Using PET-OMAD-S in UPET, I searched for the strain along [001] under uniaxial stress that brings the uniaxial stress of GeO2 (rutile) to -3.290 GPa, within 0.600 GPa. Runs can be done at -1.5, -0.75, +0.75 and +1.5 % and at no other setting.

I began with a run at -1.5 % and got -6.409 GPa. The current value is too low. More stretching needs more tensile stress, so I chose -0.75 % as the next setting. It gave -3.156 GPa. Since this lies within the tolerance, no further runs were needed. The search took two runs in total. Exactly -3.290 GPa would be reached at about -0.781 %, by interpolation between the runs.